**Screening crystals with the zinc-blende structure for a target lattice parameter a**

Among 13 crystals with the zinc-blende structure, a crystal with a lattice parameter a of 4.8106 Å, within 0.0500 Å, was sought. Candidates were calculated one after another using HSE06 in VASP 6.6.1. For each candidate, the mean atomic mass was known beforehand:

```
candidate	mean atomic mass (u)
InP	72.9
TaC	96.5
GeC	42.3
TaGe	126.8
SrO	51.8
BeTe	68.3
GaP	50.3
PdTe	117.0
BAs	42.9
SiSn	73.4
ZnTe	96.5
SiGe	50.4
CaTe	83.8
```

The choice was guided by earlier results for crystals with the zinc-blende structure: in most of them, a higher mean atomic mass came with a larger lattice parameter a.

1. TaGe was calculated first and gave 5.8143 Å.
2. Since the last result exceeded the target, CaTe was tried next, as its mean atomic mass of 83.8 u was lower. It gave 7.0976 Å.
3. The result for CaTe moved away from the target, against the rule of thumb, so mean atomic mass was not all that counted. The search continued. Being too high, the value called for a crystal with a lower mean atomic mass. BAs, at 42.9 u, was chosen and gave 4.7703 Å.

The tolerance was met with this crystal, and the search ended.